### Finding the biaxial strain in the (010) plane that gives TiVN2 (Pmm2) a target Fermi velocity

The aim is to find the biaxial strain in the (010) plane at which TiVN2 (Pmm2) has a Fermi velocity of 2.135 ×10⁵ m/s (tolerance 0.008 ×10⁵ m/s). Calculations were run with LDA (VWN) in FLEUR. The crystal structures had been relaxed beforehand with r2SCAN, not with the method used for these calculations. The available settings are limited to -1, 0, +1 and +2 %.

The first run, at +2 %, gives 2.034 ×10⁵ m/s. An undershoot at the very first run, which used the outermost setting, leaves a single direction open. Moving one step in that direction, to 0 %, gives 2.134 ×10⁵ m/s. That lies close enough to 2.135 ×10⁵ m/s, and the search stops after two runs.